# Screening crystals of four elements for a target volume per atom

Question: which of 11 crystals of four elements reaches a volume per atom of 9.839 Å³, to within 0.700 Å³? Candidates are run one after another with PBEsol in VASP. The candidates and their known values of mean atomic mass are listed below.

\begin{tabular}{lrr}
\hline
candidate & structure & mean atomic mass (u) \\
\hline
HfTiW2O10 & Pmm2 & 53.9 \\
ZnPb4Te3S2 & C2/m & 134.1 \\
La6MgInC2 & P4/mmm & 99.7 \\
Al3B3PN5 & P3m1 & 17.9 \\
ZnAg2SiS4 & I-4 & 54.7 \\
Zn3Hg5Se4S4 & Cm & 102.7 \\
W2SiGeO8 & Pmmm & 49.7 \\
LiAl2CuPd4 & R-3m & 68.8 \\
HfTiGe2O6 & P4/mmm & 46.8 \\
Co2Ni2AsP3 & Pmm2 & 50.4 \\
Zn4Pb4SeS7 & Cm & 87.1 \\
\hline
\end{tabular}

Since earlier results for crystals of four elements show a higher mean atomic mass mostly going with a larger volume per atom, the search follows that pattern when choosing candidates.

1. The search begins with Co2Ni2AsP3, at 12.258 Å³.
2. Too high. We move to a lower mean atomic mass and try HfTiGe2O6 (46.8 u), which gives 12.385 Å³.
3. HfTiGe2O6 didn't behave as the rule of thumb suggests, and the result drifted from the target. Other factors besides the mean atomic mass matter here, and we keep going. Since that is too high, we pick Al3B3PN5, whose mean atomic mass is lower at 17.9 u. Its result is 9.342 Å³.

So this is the crystal we were looking for.